Controlling the volume per atom of RbSn2P3O12 (R-3) by strain along [0001] under uniaxial stress

The question is at which strain along [0001] under uniaxial stress the volume per atom of RbSn2P3O12 (R-3) reaches 13.429 Å³, within 0.004 Å³. Calculations with r2SCAN in VASP answer it. Calculations are available only at -0.8, 0, +0.8 and +1.6 %, so the answer must be chosen from these settings.

Starting at +0.8 % gives 13.458 Å³. Because stretching a crystal usually gives it more volume, a value that is too high calls for a move to 0 %. That setting gives 13.428 Å³. With this result inside the tolerance, the search stops. An interpolation between runs gives about +0.027 % as the setting for exactly 13.429 Å³.